This search finds the share of Sr replaced by Ca that brings the density of Sr2InPd2 (C2/c) to 6.49 g/cm³, with a tolerance of 0.03 g/cm³. All runs were done with r2SCAN in VASP 6.6.1. For this question, the choice is limited to 0, 25, 50, 75 and 100 %, since those are the only settings at which runs are possible.

The first run, at 100 %, gives 5.88 g/cm³. Starting from an extreme setting, the first result was too low. Settings on that side are exhausted by definition, so we move inward to 75 %. The result there is 6.04 g/cm³. The last two runs suggest, by a straight line, a setting of about 5 %. At 0 %, the closest available, the result is 6.48 g/cm³. That result is close enough to the target, and the search ends.